The task is to find, among 14 crystals that contain sulfur, one with a Fermi velocity of 5.1 ×10⁵ m/s within 0.2 ×10⁵ m/s. The Fermi velocity is calculated with PBE in Quantum ESPRESSO, candidate by candidate. Earlier calculations give the following volume per atom for the candidates:

```
candidate,structure,volume per atom (Å³)
TiS,NiAs type,14.86
WS3,ReO3 type,25.68
CdCuS2,P-4m2,21.60
NbVCS,R3m,12.77
ScS,rock salt,17.75
ZrCrS2,Pmm2,16.09
LuS,rock salt,19.22
NaVS2,R3m,18.40
ZrS,P4/nmm,18.03
LuS,zinc blende,26.20
BiS,rock salt,26.25
Cu2SeS,P3m1,18.65
TiFeS2,P-3m1,14.53
ZrSbS2,Pmm2,22.60
```

Among crystals that contain sulfur, a larger volume per atom has mostly gone with a higher Fermi velocity in earlier results, and the choice follows this.

The first candidate is NaVS2, with a Fermi velocity of 0.8 ×10⁵ m/s.

Below target. The next candidate, BiS, has a larger volume per atom of 26.25 Å³ and gives 8.1 ×10⁵ m/s.

A straight line through the last two results meets the target at a volume per atom of about 23.02 Å³, so we calculate ZrSbS2, the nearest remaining at 22.60 Å³, and get 3.8 ×10⁵ m/s.

This is too low, so next is a crystal with a larger volume per atom: WS3, with 25.68 Å³. It gives 5.1 ×10⁵ m/s.

The target of 5.1 ×10⁵ m/s is met, and the search ends with this crystal.